For WAsI (Pm), we searched for the biaxial strain in the (001) plane at which the mean nearest-neighbour distance equals 2.626 Å to within 0.001 Å, using r2SCAN+D3(BJ) as implemented in VASP. Only the settings -4.5, -3, -1.5 and 0 % are accessible in these calculations.

The search begins at 0 %, with a result of 2.635 Å. Our value is too high. We know that stretching a crystal usually moves its atoms apart, so the next setting to try is −3 %, and it yields 2.629 Å. The linear estimate based on the last two runs is about −4.5 %. At −4.5 %, the nearest setting available, the result is 2.624 Å. No available setting meets the tolerance. The results for −4.5 % and −3 %, which are neighbours, bracket the target of 2.626 Å, and of the two, −4.5 % comes closest with 2.624 Å. Linear interpolation puts the target at about −3.9 %.